# Which biaxial strain in the (0001) plane gives Co3Cu4Pt (P3m1) the density we want?

Using MACE-MPA-0 in MACE 0.3.16, I look for the biaxial strain in the (0001) plane at which the density of Co3Cu4Pt (P3m1) equals 10.24 g/cm³, within 0.02 g/cm³. For this exercise, runs are possible at 0, +0.8, +1.6 and +2.4 % only.

At 0 %, the first result is 10.57 g/cm³. The current result is too high. I use the fact that stretching a crystal usually lowers its density to choose the side, and run +0.8 %. The result is 10.45 g/cm³. According to a linear estimate from the last two runs, about +2.20 % should hit the target. The nearest available choice is +2.4 %. It yields 10.23 g/cm³. The result lies within the tolerance, so I am done after three runs.